Share of As replaced by Sb needed for a target lattice parameter c of AlGaInAs3 (Pm)

Task: set the share of As replaced by Sb so that the lattice parameter c of AlGaInAs3 (Pm) is 10.71 Å, within 0.04 Å. Method: PET-OMat-S+D3(BJ). Program: UPET. Only the settings 0, 33.3, 66.7, 83.3 and 100 % can be computed.

The search starts at 100 %. The result is 10.87 Å. The first run used a setting at one end of the range. Its value was too high. Only settings on one side remain. The next run uses 66.7 %. It gives 10.63 Å. The last two runs define a straight line. It meets the target near 78 %. The closest setting is 83.3 %, which gives 10.73 Å. The result is close enough to the target. No further run is needed.